We have 10 crystals of space group R-3 that contain oxygen to choose from. We want one with a band gap of 4.9 eV, give or take 0.1 eV. Each candidate is calculated in turn with r2SCAN+D3(BJ)-ATM in the unnamed code. The mean atomic mass is already known for every candidate. Here it is:

```
candidate  mean atomic mass (u)
Ba2LaTaO6                 69.05
Al3InO6                   29.18
Sc6TeO12                  31.02
SrTiO3                    36.70
ZnGeO3                    37.20
TeSeO6                    37.82
CaZnC2O6                  22.55
ZnCdC2O6                  29.78
MgGeO3                    28.99
MgSnO3                    38.20
```

We can lean on earlier results for crystals of space group R-3 that contain oxygen. In those, crystals with a higher mean atomic mass mostly had a smaller band gap. The choice follows this trend. We begin with ZnCdC2O6 and get 4.0 eV. This is too low, so we go to a crystal with a lower mean atomic mass. That is CaZnC2O6, with 22.55 u. Its result is 4.8 eV. The search is over after two runs: this crystal is the one we were looking for.